The question was at which strain along [110] under uniaxial stress the minimum optical phonon frequency of Ca2SiO4 (I4/mmm) reaches 196 cm⁻¹, within 1 cm⁻¹. It was answered by calculations with r2SCAN in the unnamed code. Only 0, +0.8, +1.6 and +2.4 % are available as settings for these runs.

The first run, at 0 %, gave 202 cm⁻¹. Since the first run already used an extreme setting and its value came out too high, the search could only continue in one direction. The next run was made at +1.6 %, which gave 189 cm⁻¹.

By a linear estimate through the last two runs, about +0.74 % would be needed. At +0.8 %, the nearest setting available, 196 cm⁻¹ was obtained. The tolerance is met by this value, so the search was concluded.